The aim is to find the biaxial strain in the (010) plane at which CuBiO2 (Immm) has a density of 7.643 g/cm³, within 0.010 g/cm³. Method: r2SCAN in VASP 6.6.1. The search is limited to -2.25, -1.5, -0.75 and 0 %, as runs at other settings are not possible.

The first run, at -0.75 %, gives 7.734 g/cm³.

The value so far is too high. Since stretching a crystal usually lowers its density, the next setting is 0 %. It gives 7.649 g/cm³. That result is close enough to 7.643 g/cm³. The search stops after two runs.